**Searching among crystals of space group P-4m2 for a wanted effective hole mass**

Among 16 crystals of space group P-4m2, one with an effective hole mass of 1.42 mₑ is wanted. Results within 0.06 mₑ count as a match. The effective hole mass comes from PBE calculations in GPAW, done for one candidate after another. The crystal structures had been relaxed with PBEsol before these calculations.

The table below lists the minimum direct gap of each candidate. These values come from earlier calculations.

\begin{tabular}{lr}
\hline
candidate & minimum direct gap (eV) \\
\hline
BeHgS2 & 1.195 \\
TiSiC2 & 0.441 \\
YGaN2 & 1.817 \\
RbTiCuN2 & 1.249 \\
MgHgS2 & 1.149 \\
Zn2TeS & 1.041 \\
HfSnO4 & 2.145 \\
ScAlAs2 & 1.289 \\
ScAlN2 & 2.917 \\
Mg2TeS & 1.804 \\
MgZn2Te3 & 1.583 \\
ScAlP2 & 1.350 \\
InBN2 & 0.882 \\
Cs2Ge2I3Cl3 & 0.411 \\
AlInAs2 & 0.718 \\
ScNbO4 & 2.214 \\
\hline
\end{tabular}

Among crystals of space group P-4m2, a larger minimum direct gap mostly goes with a larger effective hole mass. This is known from earlier results. It helps us choose the next candidate.

The first candidate is ScAlAs2. Its effective hole mass comes out as 0.86 mₑ.

This is too low. The next choice is YGaN2, which has a larger minimum direct gap of 1.817 eV. Its result is 1.40 mₑ.

This crystal meets the target. No further candidates need to be checked.